Finding a crystal with a set band gap among crystals of space group P3m1

Among 10 crystals of space group P3m1, we look for one with a band gap of 1.08 eV within 0.04 eV. LDA calculations in FLEUR handle one candidate after the other. A prior relaxation with PBEsol provides the crystal structures for these calculations. Below, we list the mean atomic mass that is already known for each candidate.

```
candidate  mean atomic mass (u)
GaInAs2                   83.60
InBSb2                    92.29
Si3SnC4                   31.38
Al5InSb6                  81.69
AlInAsP                   61.92
RuRe                     143.64
Al2SbP                    51.67
Hg2TeS                   140.21
HfWC                     124.78
GaBN2                     27.14
```

Among crystals of space group P3m1, a higher mean atomic mass mostly goes with a smaller band gap, according to earlier results. The search uses this to pick candidates.

First, we calculate AlInAsP and obtain 0.68 eV. The result falls short of the target. We pick Al2SbP, with a lower mean atomic mass of 51.67 u, and obtain 0.18 eV. The rule of thumb fails for Al2SbP, whose result moves away from the target. Other factors besides the mean atomic mass matter. To raise the value, the next candidate is GaBN2, with a lower mean atomic mass of 27.14 u. It gives 3.39 eV. A linear estimate from the last two results places the target near a mean atomic mass of 44.79 u. The closest remaining candidate is Si3SnC4, at 31.38 u, which yields 1.06 eV. This meets the target: Si3SnC4 gives 1.06 eV.